Searching crystals of space group Pc for a target Debye temperature

The target is a Debye temperature of 321.79 K, within 20.00 K. There are 10 crystals of space group Pc to choose from. Candidates are calculated one by one, using PET-OMAD-S in UPET. For each candidate, the mean nearest-neighbour distance has already been calculated. The values are collected below.

\begin{tabular}{lr}
\hline
candidate & mean nearest-neighbour distance (Å) \\
\hline
VMo3C2 & 2.051 \\
Cd2Sn2AsP3 & 2.516 \\
Ta2AsP & 2.537 \\
TaNbBi2 & 2.843 \\
HfWO4 & 2.037 \\
Cd2Pb2TeSe2S & 2.796 \\
Mg2SiSnN4 & 1.870 \\
TaNbP2 & 2.512 \\
TaNbN2 & 2.204 \\
GeSeS & 2.281 \\
\hline
\end{tabular}

Among crystals of space group Pc, a larger mean nearest-neighbour distance mostly goes with a lower Debye temperature. Earlier results show this. We use it to pick the next candidate.

1. The first candidate is Mg2SiSnN4. Its Debye temperature comes out at 610.69 K.
2. That is too high. So the next crystal should have a larger mean nearest-neighbour distance. The choice is TaNbP2, with a mean nearest-neighbour distance of 2.512 Å. It gives 445.85 K.
3. The result is above the target. A crystal with a larger mean nearest-neighbour distance is needed. Cd2Pb2TeSe2S has a mean nearest-neighbour distance of 2.796 Å, and it gives 129.88 K.
4. A linear estimate from the last two results gives a mean nearest-neighbour distance of about 2.624 Å. Ta2AsP is nearest among those left. Its mean nearest-neighbour distance is 2.537 Å, and it gives 378.28 K.

The search ends here without a match. The results so far and the guiding rule place the wanted mean nearest-neighbour distance between 2.537 Å and 2.796 Å. No untried candidate falls in that range. The closest result came from Ta2AsP, with 378.28 K.